This search looks for a crystal among 10 crystals of space group P4/mmm that contain platinum whose net spin moment per atom comes to 2.286 μB, to within 0.070 μB. Each is calculated in turn with PBE in CP2K 2026.2.

Earlier calculations supply density of states near the Fermi level for all candidates, listed below.

| candidate | DOS within 0.2 eV of the Fermi level (states/eV per atom) |
|---|---|
| FePt | 0.67 |
| AgPtRu4 | 1.65 |
| Fe5Co4Pt | 0.63 |
| Ti6PdPt | 1.48 |
| Mn2PdPt | 0.51 |
| Fe2PdPt | 0.67 |
| FeNi6Pt | 1.22 |
| Fe4Co3Pt | 0.88 |
| CoPt | 1.09 |
| Fe2Co2NiPt | 0.82 |

Earlier results for crystals of space group P4/mmm that contain platinum show that a higher density of states near the Fermi level mostly comes with a smaller net spin moment per atom. This guides the choice of candidate. First candidate: CoPt. Net spin moment per atom: 1.182 μB. The result is below target, so Mn2PdPt, with a lower density of states near the Fermi level of 0.51 states/eV per atom, is next. It gives 2.252 μB. Mn2PdPt gives 2.252 μB. Target met after two runs.